**Which biaxial strain in the (0001) plane gives Mg2ZnO3 (P-3m1) the wanted minimum direct gap**

Search over the biaxial strain in the (0001) plane for Mg2ZnO3 (P-3m1), target minimum direct gap 3.080 eV, tolerance 0.010 eV. Method PBE+D3(BJ), program SIESTA 5.4.2. The calculations can be done at 0, +1, +2 and +3 % and at no other settings.

First run at 0 %: 3.233 eV. The starting setting was the end of the available range, and its value was too high. The search can move in one direction only. Next: +1 %, giving 3.160 eV.

A straight line through the last two runs reaches the target at about +2.1 %. Nearest available setting +2 %: 3.081 eV. The target was 3.080 eV, and this result is within tolerance. Done.